# Selection of a crystal with a given band gap from crystals that contain scandium

The question is which of 15 crystals that contain scandium has a band gap of 3.03 eV, within 0.10 eV. The band gap is calculated for one candidate at a time with PBE in CP2K. The calculations were done on structures that had previously been relaxed with PBEsol.

Known values of mean atomic mass for all candidates are given in the following table.

| candidate | structure | mean atomic mass (u) |
|---|---|---|
| ScTe | rock salt | 86.3 |
| LuScNi2Sb2 | R3m | 96.8 |
| ScAl2N3 | Cmc2_1 | 23.5 |
| Sc2AlGa3N6 | P31m | 34.2 |
| ScAlGa2N4 | P3m1 | 33.4 |
| ScTaGa2 | Pmm2 | 91.3 |
| YSc4AlInN7 | Cm | 36.3 |
| ScHfCu2 | P4/mmm | 87.6 |
| Sc3GaN4 | C2/m | 32.6 |
| Sc6AlGaN8 | P3m1 | 29.9 |
| ScAlN2 | R3m | 25.0 |
| LaYSc2O6 | I-42m | 41.4 |
| YScO3 | C2/m | 36.4 |
| ScAl4InN6 | Cm | 29.3 |
| Sc3In2N5 | C2/m | 43.5 |

For crystals that contain scandium, earlier results indicate that the band gap is mostly smaller when the mean atomic mass is higher. This trend was applied when selecting candidates.

The first candidate is ScHfCu2, for which 0.00 eV is obtained.

With the result below the target, ScAl4InN6 is calculated next, as its mean atomic mass of 29.3 u is lower. This yields 2.63 eV.

Too low a value is found, so the search moves to a lower mean atomic mass. For ScAl2N3, with 23.5 u, 2.94 eV is obtained.

This crystal matches the target of 3.03 eV within the tolerance and is taken as the result of the search.